The task was to find which of 17 films with (100) faces has an ionisation energy of 7.96 eV, within 0.20 eV. The ionisation energy was calculated for one candidate at a time with PBE+D3 in CP2K. Before these calculations, all structures were relaxed with PBEsol. From earlier calculations, the band gap was available for every candidate:

| candidate | crystal structure | film | band gap (eV) |
|---|---|---|---|
| Sr2Bi(100) | I4/mmm | 5.0 Å | 0.27 |
| BaPbO3(100) | I4/mcm | 6.0 Å | 0.83 |
| SiO2(100) | I4_1/amd | 3.5 Å | 4.98 |
| KCu3S2(100) | C2/m | 13.2 Å | 0.25 |
| Al2BP3(100) | I-4m2 | 7.2 Å | 0.29 |
| MgSiN2(100) | Pna2_1 | 7.9 Å | 2.20 |
| CdSO4(100) | Pmn2_1 | 6.5 Å | 3.12 |
| Mg2SiSnN4(100) | I-4 | 11.8 Å | 0.21 |
| GaAlSb2(100) | P-4m2 | 19.6 Å | 0.59 |
| AlGaO3(100) | C2/m | 11.7 Å | 3.15 |
| LaBiSe2O(100) | P4/nmm | 4.1 Å | 1.02 |
| Ga3In2As5(100) | C2 | 18.5 Å | 0.88 |
| Li2GeO3(100) | Cmc2_1 | 9.6 Å | 3.77 |
| Al2O3(100) | C2/m | 11.5 Å | 4.37 |
| HgTe(100) | zinc blende | 9.2 Å | 0.91 |
| GeO2(100) | rutile | 11.1 Å | 1.99 |
| BaLiGaP2(100) | I-4m2 | 4.0 Å | 1.00 |

Among films with (100) faces, earlier data showed band gap and ionisation energy mostly rising together: a larger band gap usually meant a higher ionisation energy. Candidates were picked accordingly.

1. The initial candidate, LaBiSe2O(100), yielded an ionisation energy of 5.29 eV.
2. The value was below the target. Li2GeO3(100) followed, with a larger band gap of 3.77 eV, and yielded 6.32 eV.
3. Too low. The next candidate, SiO2(100), had a larger band gap (4.98 eV) and gave 8.04 eV.

This crystal satisfied the criterion, and the search was closed.